At which share of Ga replaced by Al does the density of GaSb (zinc blende) come to 4.3 g/cm³? We accept results within 0.1 g/cm³. The calculations use SevenNet-l3i5 in SevenNet 0.13.0. The runs are limited to 0, 25, 50, 75 and 100 %.

At 0 %, the first run gives 5.4 g/cm³.

The search started at one end of the range, and the result was too high. That leaves only the settings on one side. I chose 50 % for the next run. The result was 4.7 g/cm³.

A straight line through the last two runs reaches the target at about 79 %. The nearest setting we can use is 75 %. It gives 4.4 g/cm³.

With 75 % we get 4.4 g/cm³, which meets the target. The search is finished after three runs.